Which of 13 films that contain iodine has a surface energy of 0.36 J/m², within 0.03 J/m²? To answer this, the surface energy is calculated candidate by candidate at the PBEsol level using VASP 6.6.1.

The candidates are listed below together with their mean nearest-neighbour distance, as obtained in earlier calculations.

| candidate | crystal structure | film | mean nearest-neighbour distance (Å) |
|---|---|---|---|
| InAg2IN2(100) | I-4m2 | 8.5 Å | 2.276 |
| RbKIBr(110) | P4/mmm | 13.8 Å | 3.422 |
| CsPbI3(010) | Pnma | 9.5 Å | 3.180 |
| InI(010) | Cmcm | 18.7 Å | 3.197 |
| Y3Si2I(11-20) | P-3m1 | 4.1 Å | 2.741 |
| SrZrPI(11-20) | R3m | 8.1 Å | 2.710 |
| Ag3IBr2(110) | I4/mmm | 11.6 Å | 2.811 |
| LiI(110) | rock salt | 8.4 Å | 2.756 |
| Cs2ZrI6(111) | Fm-3m | 6.7 Å | 3.076 |
| ScCu2IN2(11-20) | P-6m2 | 4.8 Å | 2.037 |
| FeBiI(100) | Pmn2_1 | 5.6 Å | 2.516 |
| Hg2AsI(11-20) | R3m | 4.5 Å | 2.602 |
| Cs2SnI6(111) | Fm-3m | 13.3 Å | 3.113 |

Among films that contain iodine, previous calculations show that a larger mean nearest-neighbour distance generally accompanies a lower surface energy. The selection is informed by this correlation.

1. The search starts with Hg2AsI(11-20), yielding 0.08 J/m².
2. As this falls short of the target, a crystal with a smaller mean nearest-neighbour distance is chosen next: InAg2IN2(100), with 2.276 Å, which gives 0.59 J/m².
3. The last two results, joined by a straight line, point to a mean nearest-neighbour distance of about 2.423 Å. Among the candidates left, FeBiI(100) is nearest, with 2.516 Å, and gives 0.50 J/m².

On the basis of the results obtained and the rule guiding the search, the sought crystal is expected to have a mean nearest-neighbour distance between 2.516 Å and 2.602 Å. None of the remaining untested candidates falls within this interval, and the search therefore ends without a match after three runs. The closest result was obtained for FeBiI(100), at 0.50 J/m².